Using PBE+D3(BJ) in the unnamed code, we looked for the pressure at which the density of In3TeSeS (Cm) comes to 5.788 g/cm³, allowing a deviation of 0.040 g/cm³. The available runs are restricted to 0, 1.5, 3 and 4.5 GPa, and intermediate settings were not computed.

The first run, at 4.5 GPa, gives 5.981 g/cm³.

It is known that pressure raises the density. As the value so far is too high, the search turned to 3 GPa, where the result was 5.789 g/cm³. With this the target of 5.788 g/cm³ is met within the tolerance, and the search is complete.